The question here: at what strain along [100] under uniaxial stress does the minimum direct gap of SiGe2SnO8 (Cmmm) reach 1.737 eV, within 0.005 eV? We answer it with LDA calculations in SIESTA. Keep in mind that the runs are limited to -1.5, -1, -0.5 and 0 %.

A first run at 0 % comes out at 1.668 eV.
We started at the edge of the range and landed too low. From here the search can only go one way, so we try −0.5 %. This gives 1.702 eV.
A linear estimate from the last two points puts the target near −1.01 %, so we run at −1 %, the closest setting, and get 1.737 eV.
That is within the tolerance, so the search ends here after three runs.